**Search among crystals of space group Cmc2_1 for a crystal with the wanted effective electron mass**

Runs with PBEsol in Quantum ESPRESSO 7.5 are made on 10 crystals of space group Cmc2_1, one candidate at a time, to find one with an effective electron mass of 0.426 mₑ to within 0.020 mₑ.

The table below gives the band gap of every candidate, taken from earlier calculations.

```
candidate,band gap (eV)
Li2GeO3,3.700
K2SiO3,3.912
Na2SiO3,3.957
MgCd3O4,0.377
La2Ti2O7,2.825
Ti2SN2,1.353
Ga3P2N,1.524
Si2P2S,1.227
Li2SiO3,5.200
BaSrSi2N4,2.787
```

The choice is steered by earlier results for crystals of space group Cmc2_1, in which band gap and effective electron mass mostly rise together, a larger band gap going with a larger effective electron mass.

We begin with Ga3P2N. Its effective electron mass is calculated as 0.351 mₑ.

As the result is below the target, the next candidate should have a larger band gap. BaSrSi2N4, at 2.787 eV, comes out at 0.431 mₑ.

This crystal is the one sought, and the search ends.